### Screening crystals that contain magnesium for a chosen value of shear modulus

Among 10 crystals that contain magnesium, we look for one whose shear modulus is 29 GPa, allowing 3 GPa. Each candidate's shear modulus is calculated in turn using MACE-MPA-0+D3(BJ) in MACE. From earlier calculations, the volume per atom of each candidate is already known, and the values are listed below.

| candidate | structure | volume per atom (Å³) |
|---|---|---|
| Mg6SiGeSn | Imm2 | 22.02 |
| Mg2Ga2Te2S3 | P-3m1 | 23.75 |
| MgZnSiO4 | I2_12_12_1 | 11.49 |
| Mg2ZnCdO4 | Amm2 | 13.64 |
| Mg5Zn2O7 | C2/m | 9.51 |
| MgGa2In2CdO8 | Pm | 12.47 |
| MgHgO2 | R-3m | 13.53 |
| Mg2TiSnO6 | R3 | 10.96 |
| Mg5Zn3Se8 | R3m | 19.36 |
| Mg4ZnO5 | I4/mmm | 9.47 |

Earlier results for crystals that contain magnesium show that those with a larger volume per atom mostly have a lower shear modulus, and we use this to guide the choice of the next candidate. The first candidate is Mg2TiSnO6, whose shear modulus comes out at 79 GPa. The result is too high, so we pick Mg5Zn3Se8, which has a larger volume per atom of 19.36 Å³. Its calculation gives 44 GPa. The linear estimate from the last two results is a volume per atom of roughly 22.96 Å³. Among those left, Mg2Ga2Te2S3, at 23.75 Å³, is nearest, and its calculation gives 18 GPa. On a straight line through the last two points, the target corresponds to a volume per atom of about 21.89 Å³. We therefore take Mg6SiGeSn, whose volume per atom of 22.02 Å³ is the closest left, and obtain 31 GPa. This crystal satisfies the target of 29 GPa, which ends the search.